**Tuning the lattice parameter a of ZnCd2Sn3O6 (P4mm) by pressure**

Looking for the pressure that gives ZnCd2Sn3O6 (P4mm) a lattice parameter a of 3.9681 Å (within 0.0030 Å). Using rev-vdW-DF2 in VASP. Settings are limited to 0, 2, 4 and 6 GPa. Other values cannot be run.

First run at 0 GPa: 4.0092 Å. The result is too high. From physics, pressure usually shortens the lattice parameters. So the search goes to 2 GPa. It gives 3.9850 Å.

By a straight line through the last two points, the target lies at about 3.4 GPa. The run at 4 GPa, the closest setting available, gives 3.9692 Å. That is within the tolerance. We stop here.